# Controlling the band gap of Li2Zn2AsP (R3m) with the biaxial strain in the (0001) plane

Our aim is a band gap of 1.260 eV for Li2Zn2AsP (R3m), within 0.020 eV, by choosing the biaxial strain in the (0001) plane. We find the right setting through HSE06@PBE calculations done with GPAW. The crystal structures were not relaxed with the same method. That step had already been done with PBE. For this question, results are available only for 0, +1.2, +2.4 and +3.6 %.

We begin at 0 %, which gives 1.733 eV. Too high at the first, end-of-range setting. That leaves settings on one side only. The next, +1.2 %, gives 1.621 eV. That step helped, though not enough, so we continue to +2.4 %. The result there is 1.447 eV. Fitting a straight line to the last two points, we expect the target at roughly +3.7 %. The closest available choice, +3.6 %, yields 1.273 eV. That lies close enough to the target of 1.260 eV, and the search is complete after four runs.